Of 10 films that contain phosphorus, the aim was to identify one with an electron affinity of 3.90 eV, to within 0.02 eV. The electron affinity was obtained with LDA in GPAW 26.7.0, candidate by candidate. Before these calculations, the structures had been relaxed using PBEsol. The table below lists the band gap of the candidates, as obtained in earlier calculations.

| candidate | crystal structure | film | band gap (eV) |
|---|---|---|---|
| B10Sb2P3N5(11-20) | – | 7 Å, Sb at the surface | 0.37 |
| Cd2PI(11-20) | R3m | 6.5 Å | 1.50 |
| GaInP2(11-20) | R3m | 7.9 Å | 0.92 |
| AlIn4As2P3(010) | Cm | 8.3 Å | 1.22 |
| Al2GaAs2P(11-20) | P3m1 | 7.9 Å | 1.07 |
| Ga2AsP(11-20) | P3m1 | 3.9 Å | 1.83 |
| Ga2InP3(010) | Imm2 | 11.8 Å | 0.83 |
| Ga5Sb3AsP(100) | – | 8 Å, P at the surface | 0.76 |
| AlGaPN(11-20) | P3m1 | 5.3 Å | 0.95 |
| Al2InAsP2(11-20) | P3m1 | 8.0 Å | 1.29 |

For films that contain phosphorus, a larger band gap had mostly coincided with a smaller electron affinity in earlier results, so candidates were selected with this in mind.

The first candidate was AlIn4As2P3(010), whose electron affinity came out as 4.11 eV.

As the result lay above the target, Cd2PI(11-20) was taken next for its larger band gap of 1.50 eV, and it gave 4.07 eV.

To bring the value down, the search moved to a larger band gap: Ga2AsP(11-20), with 1.83 eV, gave 3.89 eV.

It was thus the crystal the search had aimed at, and no further candidates were examined.